### Which strain along [100] under uniaxial stress yields the wanted minimum direct gap in Ba2TiSnO6 (Amm2)

At what strain along [100] under uniaxial stress does the minimum direct gap of Ba2TiSnO6 (Amm2) reach 2.50 eV, within 0.01 eV? Calculations with PBEsol in VASP answer this. Runs are possible only at 0, +0.8, +1.6 and +2.4 %.

The first run, at 0 %, gives 2.64 eV.

The result is too high, and the first run sat at the edge of the range. So only one direction is left. Running +1.6 % gives 2.50 eV. Close enough to the target of 2.50 eV. The search ends after two runs.